## Searching crystals of three elements for a chosen band gap

In this example we search 14 crystals of three elements for one with a band gap of 3.57 eV, within 0.20 eV. Each candidate's band gap is calculated in turn with HSE06 in Quantum ESPRESSO 7.5. Note for beginners: the structures were not relaxed with the same method. That step was done beforehand with r2SCAN+D3(BJ). We can make use of the mean atomic mass, which is known for every candidate and given in this table.

<table>
<tr><th>candidate</th><th>mean atomic mass (u)</th></tr>
<tr><td>ZrNCl (R-3m)</td><td>46.89</td></tr>
<tr><td>AlPS4 (I222)</td><td>31.03</td></tr>
<tr><td>ZrHfS4 (P-1)</td><td>66.33</td></tr>
<tr><td>ZrHfS4 (C2/m)</td><td>66.33</td></tr>
<tr><td>Be2Br3Cl (Cm)</td><td>48.86</td></tr>
<tr><td>AlPO4 (I-42m)</td><td>20.33</td></tr>
<tr><td>BeBrCl (Ima2)</td><td>41.46</td></tr>
<tr><td>ZrHfBr8 (P2)</td><td>90.89</td></tr>
<tr><td>ZrHfS4 (P1)</td><td>66.33</td></tr>
<tr><td>ScAlCl6 (R3)</td><td>35.58</td></tr>
<tr><td>Be2BrCl3 (Cm)</td><td>34.05</td></tr>
<tr><td>ZrTiCl8 (P2)</td><td>42.27</td></tr>
<tr><td>ScHO2 (Cmc2_1)</td><td>19.49</td></tr>
<tr><td>ZnPS3 (C2/m)</td><td>38.51</td></tr>
</table>

Among crystals of three elements, a higher mean atomic mass has mostly gone with a smaller band gap in earlier results, and this helps us decide what to try next. We start with ZrHfS4 (C2/m), whose band gap comes out as 1.58 eV. Since the value is too low, we look for a lower mean atomic mass. ZrNCl has 46.89 u, and its result is 2.75 eV. If we draw a straight line through the last two results, the target falls at a mean atomic mass of roughly 33.27 u. The closest remaining candidate is Be2BrCl3 (34.05 u), which gives 7.33 eV. The last two results define a straight line that reaches the target at a mean atomic mass of about 44.59 u. ZrTiCl8, with 42.27 u, is the closest of the remaining crystals, and it gives 3.71 eV. This lies within the tolerance, so we have found our crystal after four runs.